The aim of this search is an elastic constant C11 of 38.84 GPa within 9.00 GPa among 10 crystals that contain barium. The elastic constant C11 of each candidate was calculated individually with MACE-MPA-0 in MACE. Each candidate's formation energy was already available from earlier calculations. I list them here.

```json
[
  {"candidate": "Ba3CaSb2O", "structure": "P4/mmm", "formation energy (eV/atom)": -1.19},
  {"candidate": "Ba2SrRuO6", "structure": "R-3", "formation energy (eV/atom)": -2.25},
  {"candidate": "Ba2TiPbO6", "structure": "P4mm", "formation energy (eV/atom)": -2.53},
  {"candidate": "BaSrZr2O6", "structure": "Fm-3m", "formation energy (eV/atom)": -3.36},
  {"candidate": "Ba2YTaO6", "structure": "P4/mmm", "formation energy (eV/atom)": -3.18},
  {"candidate": "Ba2HfTaO6", "structure": "P4/mmm", "formation energy (eV/atom)": -3.25},
  {"candidate": "BaInAuAs2", "structure": "P3m1", "formation energy (eV/atom)": -0.59},
  {"candidate": "Ba2S3", "structure": "I4_1md", "formation energy (eV/atom)": -1.64},
  {"candidate": "Ba4CaO5", "structure": "I4/m", "formation energy (eV/atom)": -2.63},
  {"candidate": "Ba3ZrSn2O9", "structure": "P-3m1", "formation energy (eV/atom)": -2.69}
]
```

Among crystals that contain barium, a higher formation energy has mostly gone with a lower elastic constant C11 in earlier results, and I chose candidates accordingly. The elastic constant C11 of Ba4CaO5, the first candidate, is 117.44 GPa. Because this is too high, I picked Ba2S3 next, with a higher formation energy (-1.64 eV/atom). The calculation yields 59.89 GPa. The last two results, joined by a straight line, point to a formation energy of about -1.28 eV/atom. Among those left, Ba3CaSb2O is closest, at -1.19 eV/atom. It yields 33.17 GPa. That is within the tolerance of the target, and I stopped the search at this crystal.